Among 13 films that contain indium, a crystal with a surface energy of 0.50 J/m² (tolerance 0.04 J/m²) is sought. Each candidate is calculated separately with MACE-MPA-0+D3(BJ) in MACE 0.3.16.

For each candidate, the mean nearest-neighbour distance from earlier calculations is as follows.

```
candidate          crystal structure    film  mean nearest-neighbour distance (Å)
GaInSb2(100)                  Pmn2_1   4.4 Å                                2.679
Sc5InN6(100)                    C2/m   6.8 Å                                2.205
GaInN2(11-20)                   R-3m   6.3 Å                                2.010
In3Ru(100)                  P4_2/mnm  14.0 Å                                2.677
In5AsP4(100)                    Imm2   8.5 Å                                2.534
TaInO4(010)                     P2/c  11.6 Å                                1.962
ScInN2(11-20)                   P3m1   8.9 Å                                2.066
In5SbAs2P2(100)                 Imm2   8.7 Å                                2.594
Al4InSb4P(100)                   I-4   9.6 Å                                2.566
CuInS2(110)                    I-42d   7.8 Å                                2.306
In5As3P2(11-20)                  R3m   8.5 Å                                2.580
In6SbAs2P3(10-10)               P31m   6.4 Å                                2.568
Ba3In2O6(101)                 I4/mmm  12.4 Å                                2.266
```

In earlier results for films that contain indium, crystals with a larger mean nearest-neighbour distance mostly had a lower surface energy, and this is used to direct the search.

The first candidate is In5AsP4(100). Its surface energy is 0.73 J/m².

To lower the result, In3Ru(100) is chosen, whose mean nearest-neighbour distance is larger (2.677 Å). Its value is 1.56 J/m².

For In3Ru(100), the deviation from the target increased, against the expected tendency. This shows that mean nearest-neighbour distance is not the only factor. The search proceeds. To lower the result, GaInSb2(100) is chosen, whose mean nearest-neighbour distance is larger (2.679 Å). Its value is 0.52 J/m².

The result agrees with the target of 0.50 J/m² within the tolerance. This crystal is therefore the one sought, found after three runs.